The aim here is to find, among 13 films that contain nitrogen, one with an ionisation energy of 6.56 eV to within 0.10 eV. Each candidate is calculated in turn using LDA in CP2K. Before these calculations, all structures were relaxed with PBEsol.

Earlier calculations give the band gap of each candidate, as listed below.

```
candidate         crystal structure    film  band gap (eV)
NaSnN(11-20)                 P6_3mc   5.0 Å            0.4
YAlN2(11-20)                   R-3m   6.4 Å            1.3
SiGeN2O(001)                   P2_1  14.4 Å            2.8
AlBN2(010)                   Pmc2_1   5.0 Å            2.0
ZnGeN2(11-20)                   R3m   4.8 Å            0.5
GaAl3N4(010)                     Cm   4.7 Å            1.8
Si3N4(0001)                  P6_3/m   5.8 Å            2.5
In2PN(11-20)                   P3m1   7.6 Å            0.6
GaN(110)                zinc blende   9.5 Å            1.6
AlGa2N3(11-20)                 P3m1   4.7 Å            1.3
AlGa4P2N3(11-20)                R3m   3.4 Å            2.3
ScAlGaN3(110)                  I4mm   4.3 Å            1.3
B2PN(11-20)                    P3m1   5.8 Å            0.8
```

Earlier work on films that contain nitrogen suggests a helpful rule for them: where the band gap is larger, the ionisation energy is mostly higher as well. This guides the choice.

First up is NaSnN(11-20), which gives 3.88 eV. With the result below the target, we try Si3N4(0001), whose band gap of 2.5 eV is larger. Its result is 6.62 eV. So this crystal is the one sought, found in two runs.